Shortest interatomic distance of Zr (diamond) as a function of pressure

The runs below seek the pressure at which Zr (diamond) has a shortest interatomic distance of 2.672 Å, within 0.005 Å. All of them were carried out with PBEsol in the unnamed code. Because runs are possible only at -2, -1, 0, 0.3, 0.7, 1.5, 3, 5, 7.5 and 10 GPa, any setting outside this list lies beyond what the data set can address.

Starting at 7.5 GPa, the value obtained is 2.525 Å. The result up to here was too low. Given that pressure usually brings the atoms closer together, the appropriate next setting was 3 GPa, and it gave 2.595 Å. A linear estimate from the last two runs places the target near -1.95 GPa, so the next run is made at the nearest available setting, -2 GPa. It yields 2.707 Å. According to a linear estimate based on the last two runs, the target is reached at about -0.44 GPa. The nearest available setting is 0 GPa, where the result is 2.657 Å. A straight line through the last two runs reaches the target at about -0.60 GPa. The nearest available setting is -1 GPa, and the run there gives 2.681 Å. No available setting gives a result within the tolerance of the target. The two neighbouring settings -1 GPa and 0 GPa bracket 2.672 Å, and the closer of them, -1 GPa, gives 2.681 Å. A straight line between their results would reach the target at about -0.63 GPa.